**Finding the biaxial strain in the (001) plane at which Zr5HfN6 (P2/m) reaches a target mean nearest-neighbour distance**

Goal: find the biaxial strain in the (001) plane that gives Zr5HfN6 (P2/m) a mean nearest-neighbour distance of 2.2767 Å, to within 0.0010 Å. Method: PBEsol in the unnamed code. The available settings are -1.2, 0, +1.2 and +2.4 %. No other values can be run.

First run: 0 %. Result: 2.2578 Å.

We try +2.4 % next, because the value is too low and stretching a crystal usually moves its atoms apart. The run gives 2.2767 Å. That is close enough to 2.2767 Å. We stop here.